### A crystal with the target minimum optical phonon frequency among crystals of space group P3m1

To find which of 12 crystals of space group P3m1 has a minimum optical phonon frequency of 40 cm⁻¹ within 2 cm⁻¹, I calculated the candidates one by one with SevenNet-0 in SevenNet.

Each candidate's bulk modulus was already available from earlier calculations. I list them here.

```json
[
  {"candidate": "ZnCd2HgSe4", "bulk modulus (GPa)": 45},
  {"candidate": "ZnInNiSn", "bulk modulus (GPa)": 76},
  {"candidate": "In4As3P", "bulk modulus (GPa)": 44},
  {"candidate": "HfCdN2", "bulk modulus (GPa)": 146},
  {"candidate": "ZrWN2", "bulk modulus (GPa)": 319},
  {"candidate": "AlCoAu", "bulk modulus (GPa)": 161},
  {"candidate": "ZrHfSnSe6", "bulk modulus (GPa)": 61},
  {"candidate": "MgZn3Se4", "bulk modulus (GPa)": 54},
  {"candidate": "MgZn5Se3S3", "bulk modulus (GPa)": 59},
  {"candidate": "Al2CuPt", "bulk modulus (GPa)": 119},
  {"candidate": "Zr4Hf2CN5", "bulk modulus (GPa)": 258},
  {"candidate": "MgZn2SeS2", "bulk modulus (GPa)": 60}
]
```

To choose among the candidates, I relied on earlier results for crystals of space group P3m1: in these, the minimum optical phonon frequency is mostly higher where the bulk modulus is higher.

1. For the first candidate, ZnCd2HgSe4, the calculation gives 24 cm⁻¹.
2. Since the result falls short of the target, the next candidate has a higher bulk modulus. I took Al2CuPt (119 GPa) and obtained 62 cm⁻¹.
3. The last two results, joined by a straight line, point to a bulk modulus of about 76 GPa. Among those left, ZnInNiSn is closest, at 76 GPa. It yields 96 cm⁻¹.
4. Against the rule of thumb, ZnInNiSn moved the result away from the target. The bulk modulus evidently does not determine the outcome alone, and the search continued. Since the result exceeds the target, the next candidate has a lower bulk modulus. I took MgZn3Se4 (54 GPa) and obtained 40 cm⁻¹.

The search therefore ends here, with this crystal as the one sought.